This entry searches for the biaxial strain in the (100) plane at which the volume per atom of MnFePt6 (P4/mmm) is 14.550 Å³, allowing 0.009 Å³. PBEsol calculations in VASP supply the values. Runs are possible only at the following settings: 0, +0.5, +1 and +1.5 %.

The run at 0 % comes out at 14.437 Å³.

So far the result is too low. It is known that stretching a crystal usually gives it more volume. That points to +0.5 % as the next setting, and it gives 14.497 Å³.

A linear estimate from the last two points puts the target near +0.94 %. I run at +1 %, the closest setting, and get 14.556 Å³.

The target of 14.550 Å³ is now met within the tolerance, so the search ends after three runs.